## Shear strain between [110] and [001] required for a target mean nearest-neighbour distance in MnFeNi9Pt (P4mm)

Calculations with PBE, carried out in VASP, were used to determine the shear strain between [110] and [001] at which the mean nearest-neighbour distance of MnFeNi9Pt (P4mm) equals 2.5029 Å within 0.0010 Å. Results exist for the settings 0, +1.2, +2.4 and +3.6 % only. Intermediate settings were not computed.

Starting at +3.6 %, the value obtained is 2.4858 Å. A value that is too low at the outermost setting leaves only one direction open. This was the outcome of the first run, and the search continued with +1.2 %, which gave 2.5032 Å. As the result falls within the tolerance, the search is complete. Between the calculated points, the value of 2.5029 Å itself corresponds to approximately +1.24 %.